The target is a minimum direct gap of 4.67 eV for Ba2SnO4 (I4/mmm), with a tolerance of 0.01 eV. The setting varied is the strain along [001] under uniaxial stress. Each run uses HSE06@PBE in GPAW. A prior relaxation with PBEsol provided the structures for these calculations. Calculations are available only at -0.8, 0, +0.8 and +1.6 %.

Run 1 is at 0 % and gives 4.77 eV. The result is too high. A single run cannot show the direction. The next run is at -0.8 %, and it gives 4.83 eV. The last two runs define a straight line. It meets the target at about +1.33 %. The next run is at +1.6 %, the nearest available setting, and gives 4.65 eV. The target lies between the results at 0 % and +1.6 %. The next run is at +0.8 %, between the two. It gives 4.71 eV. Settings +0.8 % and +1.6 % are neighbours. One result lies above 4.67 eV, the other below it. Both are outside the tolerance. The closer result belongs to +1.6 % and is 4.65 eV. A linear estimate places the target at about +1.33 %.

The runs described above are listed below in the order in which they were made.

| strain (%) | minimum direct gap (eV) |
|---|---|
| 0 | 4.77 |
| -0.8 | 4.83 |
| 1.6 | 4.65 |
| 0.8 | 4.71 |